Using r2SCAN in the unnamed plane-wave code, I searched for the strain along [001] under uniaxial stress at which the transverse strain of Ba2AgSbO6 (I4/m) equals −0.62 %, within a tolerance of 0.07 %. Please keep in mind that the runs are restricted to -2.4, -1.2, +1.2 and +2.4 %.

A first run at +1.2 % gave a value of −0.32 %. With the result too high, I relied on the fact that a crystal that is stretched in one direction usually shrinks across it. That points towards +2.4 %, which gave −0.63 %. With this result the target is met within the tolerance, after two runs.